The goal is a mean nearest-neighbour distance of 1.529 Å for C (P6_3/mmc), give or take 0.002 Å. The question is what biaxial strain in the (10-10) plane gets there. We use PET-OMat-S calculations in UPET 0.3.1 to find out. Runs were possible at a fixed set of settings only. These were -4.5, -3, -1.5 and 0 %.

The search begins at 0 %, with a result of 1.544 Å.

The current value is too high. Here the physics helps, since stretching a crystal usually moves its atoms apart. The next setting is therefore -3 %. It gives 1.513 Å.

A linear estimate from the last two results points to about -1.5 %. We run the closest setting, -1.5 %, and get 1.529 Å.

That meets the target of 1.529 Å, so the search is over.